A worked search: minimum direct gap across crystals that contain bismuth

In this example we search 13 crystals that contain bismuth for one with a minimum direct gap of 2.6 eV, within 0.1 eV. Each candidate's minimum direct gap is calculated in turn with LDA in VASP. Earlier calculations give the mean nearest-neighbour distance for every candidate, as shown here.

```
candidate	structure	mean nearest-neighbour distance (Å)
Rb2LiBiCl6	P4/mmm	2.7201
Sr2TaBiO6	R-3	2.1097
NbPb2BiO6	Pmm2	2.0667
TaSn2BiO6	R-3	2.0943
MgSnBi2O6	R3	2.0877
BiSeCl	Pnma	2.8057
Ti2Bi2O7	Fd-3m	2.0281
LiHf2BiO6	Fm-3m	2.1825
AgBiAsCl	R3m	2.7134
BiSbS3	R3m	2.7219
LaAl2BiO6	Imm2	1.9845
Cs2NaBiF6	Fm-3m	2.4115
Ba2TaBiO6	I4/m	2.1675
```

A helpful pattern from earlier results on crystals that contain bismuth is that a larger mean nearest-neighbour distance usually comes with a smaller minimum direct gap. We follow it when choosing.

We begin with TaSn2BiO6, which gives a minimum direct gap of 2.1 eV. Too low. Following the rule of thumb, we move to a smaller mean nearest-neighbour distance and try LaAl2BiO6 (1.9845 Å), which gives 3.2 eV. The last two results define a straight line that reaches the target at a mean nearest-neighbour distance of about 2.0444 Å. Ti2Bi2O7, with 2.0281 Å, is the closest of the remaining crystals, and it gives 2.6 eV. This is within the tolerance, so this crystal is the one we were looking for.